The task is to find, among 16 films that contain chlorine, a crystal whose band gap is 1.1 eV within 0.2 eV. Calculations with PBEsol in GPAW 26.7.0 treat one candidate after another. The table lists the mean nearest-neighbour distance of every candidate, taken from earlier calculations.

| candidate | crystal structure | film | mean nearest-neighbour distance (Å) |
|---|---|---|---|
| Cs2TiCl6(111) | Fm-3m | 11.8 Å | 2.609 |
| RbKCl2(11-20) | R-3m | 11.3 Å | 3.092 |
| Li4PCl(11-20) | R-3m | 10.5 Å | 2.400 |
| Rb2CdCl4(100) | I4/mmm | 13.0 Å | 2.753 |
| Sr2BrCl3(010) | – | 13 Å, Br at the surface | 2.868 |
| CuCl(10-10) | wurtzite | 9.7 Å | 2.261 |
| CsCl(001) | rock salt | 13.8 Å | 3.411 |
| LiAgCl2(001) | – | 11 Å, Li at the surface | 2.541 |
| Na3Ag2Cl5(001) | – | 14 Å, Ag at the surface | 2.722 |
| NaCl(001) | rock salt | 5.6 Å | 2.766 |
| Cs5Br4Cl(100) | I4/m | 22.6 Å | 3.485 |
| CsAgCl2(001) | Cmcm | 8.3 Å | 2.741 |
| SiGe2Cl(001) | – | 10 Å, H-capped, Cl at the surface | 2.259 |
| KTlCl2(10-10) | P-3m1 | 3.7 Å | 2.980 |
| YClO(100) | P4/nmm | 3.9 Å | 2.364 |
| TlBiCl4(010) | Cmmm | 5.1 Å | 2.769 |

Among films that contain chlorine, a larger mean nearest-neighbour distance has mostly gone with a larger band gap in earlier results, and the search uses this.

The first candidate is YClO(100), with a band gap of 5.1 eV.

Too high. The next candidate should have a smaller mean nearest-neighbour distance, so we take SiGe2Cl(001) (2.259 Å). Its result is 0.7 eV.

A straight line through the last two results puts the target at a mean nearest-neighbour distance of about 2.269 Å. Of the remaining candidates, CuCl(10-10) comes nearest, with 2.261 Å, and it gives 1.2 eV.

Its value matches the target of 1.1 eV within the tolerance, so this is the crystal the search looked for.